The task is to find, among 11 crystals that contain magnesium, one with a minimum direct gap of 4.41 eV, give or take 0.10 eV. Each candidate is calculated in turn with PBEsol in VASP. The crystal structures were relaxed beforehand with PBE. Before any calculation, the mean atomic mass of every candidate is at hand:

| candidate | mean atomic mass (u) |
|---|---|
| MgSnO3 (R-3) | 38 |
| MgZnGe2O6 (R3) | 33 |
| Mg4HgO5 (R-3m) | 38 |
| CaMgF4 (Cmmm) | 23 |
| MgZnCdO3 (P3m1) | 42 |
| MgZnSe2 (R3m) | 62 |
| MgZn2S3 (P3m1) | 42 |
| MgZn5Sn2Te8 (P3m1) | 101 |
| MgZnCdTe3 (P3m1) | 97 |
| Sr2MgB2O6 (C2/m) | 29 |
| MgV2O6 (C2/m) | 25 |

For crystals that contain magnesium, the mean atomic mass and the minimum direct gap tend to move in opposite directions. Earlier results show that a higher mean atomic mass mostly means a smaller minimum direct gap. The search follows that hint.

1. The search opens with MgZn2S3. Its minimum direct gap is 2.12 eV.
2. This is below the target. A candidate with a lower mean atomic mass should help, and CaMgF4 has one, at 23 u. Its result is 6.51 eV.
3. Drawing a straight line through the last two results suggests a mean atomic mass of about 32 u. Next is MgZnGe2O6, which comes nearest with 33 u. It returns 2.76 eV.
4. The last two results define a straight line. It reaches the target at a mean atomic mass of roughly 29 u. Sr2MgB2O6, at 29 u, is the nearest candidate left, and it gives 4.43 eV.

This crystal matches 4.41 eV closely enough. The search is over.